This section seeks, among 11 crystals that contain iron, a crystal whose volume per atom equals 18.6 Å³ to within 0.2 Å³, with each candidate calculated in turn using PBE+U as implemented in VASP.

The table below lists the candidates together with their mean atomic mass, which is already known.

| candidate | mean atomic mass (u) |
|---|---|
| Li6Fe5SbO12 (C2) | 26.44 |
| Nd3HfFe5O14 (P321) | 48.45 |
| KFe2F7 (Cmmm) | 28.38 |
| InFeMo2O8 (P1) | 40.88 |
| EuFe4Sn2 (Pnnm) | 87.54 |
| YVFeO4 (P2_1/m) | 37.10 |
| Fe2Pd3Ge4O14 (P321) | 41.11 |
| NaFeAs2O7 (C2) | 30.97 |
| Li2GaFeF7 (Imma) | 24.77 |
| TlFeSiO4 (P2_13) | 50.33 |
| K2ZrFe3F12 (R-3m) | 31.39 |

Earlier results for crystals that contain iron show that those with a higher mean atomic mass mostly have a larger volume per atom, and this trend guides the choice of candidates.

The search begins with TlFeSiO4, whose volume per atom comes out as 18.2 Å³. Since this is too low, a crystal with a higher mean atomic mass is taken next: EuFe4Sn2, with a mean atomic mass of 87.54 u, which gives 18.5 Å³. The search therefore ends with this crystal, which matches the target of 18.6 Å³ after two runs.